We look for a crystal with a band gap of 0.7 eV, allowing 0.1 eV, among 10 crystals that contain aluminium. One candidate at a time is calculated with revPBE in SIESTA. The crystal structures were relaxed beforehand with PBE, a different method from the one used for the values here. The table below lists each candidate with its mean atomic mass, which is known in advance.

```
candidate,structure,mean atomic mass (u)
Zn2Al3InO8,Cm,32
Al3NiCu,P-3m1,41
AlAg6Bi,Pmm2,110
TiAl2PbO6,P4/mmm,41
Al4CuRu,R-3m,45
CaHfAl2O6,R32,37
AlFe2BiO6,R3,44
Al3CuIr,P3m1,67
AlNi3,Cu3Au type,51
Al2GaAs3,I-4m2,58
```

For crystals that contain aluminium, previous results suggest a simple guide: where the mean atomic mass is higher, the band gap is mostly smaller. The candidates are picked with this in mind.

The first calculation, for AlNi3, gives a band gap of 0.0 eV.

That is too low, so the next candidate has a lower mean atomic mass: CaHfAl2O6, with 37 u. It gives 3.9 eV.

Joining the last two results by a straight line, the target falls at a mean atomic mass of roughly 48 u. Among those left, Al4CuRu with 45 u is nearest, and its result is 0.0 eV.

A linear estimate from the last two results places the target near a mean atomic mass of 44 u. The closest remaining candidate is AlFe2BiO6, at 44 u. It gives 0.7 eV.

With this result the search is complete, and this is the crystal that was looked for.